For TiO2 (rutile), the ionisation energy should be 6.58 eV, within 0.04 eV. Which thickness of a film with (001) faces gives this? LDA calculations in CP2K are used to find out. The available settings are 5.8, 8.8, 11.7 and 14.6 Å, and no others.

At 5.8 Å, the first run gives 7.05 eV. The first value was too high, and it came from an end setting. Only one direction is open. The next run uses 11.7 Å and gives 6.35 eV. The target is between the values at 5.8 Å and 11.7 Å. We try 8.8 Å and get 6.57 eV. That is close enough. The search took three runs.